On the strain along [11-20] under uniaxial stress needed for a given volume per atom in Sb (R-3m)

At which strain along [11-20] under uniaxial stress does the volume per atom of Sb (R-3m) reach 31.836 Å³, within 0.007 Å³? Calculations with PET-MAD-S 1.6 in UPET answer this. Runs could be performed at 0, +0.5, +1 and +1.5 % and at no other settings.

The search begins at 0 %, which gives 31.696 Å³.

Here the value was too low, and stretching a crystal usually gives it more volume. The next setting chosen on that basis was +1 %, giving 31.783 Å³.

The last two runs, joined by a straight line, point to about +1.61 %. The closest available setting, +1.5 %, gives 31.833 Å³.

That result is within the tolerance, and no further runs were needed.